# Biaxial strain in the (001) plane needed for the target mean nearest-neighbour distance of HfPtTe2S2 (Pm)

This report tracks a search for the biaxial strain in the (001) plane that brings the mean nearest-neighbour distance of HfPtTe2S2 (Pm) to 2.5602 Å within 0.0008 Å, using rev-vdW-DF2 in VASP 6.6.1. Runs are possible only at -2, -1, 0, +1 and +2 %.

At +1 %, the first run gives 2.5562 Å.
So far the result is too low, and stretching a crystal usually moves its atoms apart. The search therefore moves to +2 %, giving 2.5605 Å.
This is close enough to the target, and the search ends after two runs.
An interpolation between the runs gives about +1.93 % for exactly 2.5602 Å.